The task: find the biaxial strain in the (111) plane at which SrTiO3 (cubic perovskite) has a band gap of 3.138 eV, within 0.009 eV. We use G0W0@PBE in ABINIT 10.8.3 for each run. We did not relax the structures with the same method. That step was done with PBEsol. Keep the available settings in mind. They are -0.75, 0, +0.75 and +1.5 %, and nothing in between.

The first try is at -0.75 %, and it gives 3.314 eV. Since the first setting was at the end of the list and gave a value that is too high, the remaining settings all lie on one side. We take 0 %. The result is 3.309 eV. Right direction, not far enough. We continue to +0.75 % and get 3.226 eV. Draw a straight line through the last two results. It hits the target near +1.55 %. We run at +1.5 %, the closest setting we have, and get 3.142 eV. This is close enough to the target of 3.138 eV, and we stop after four runs.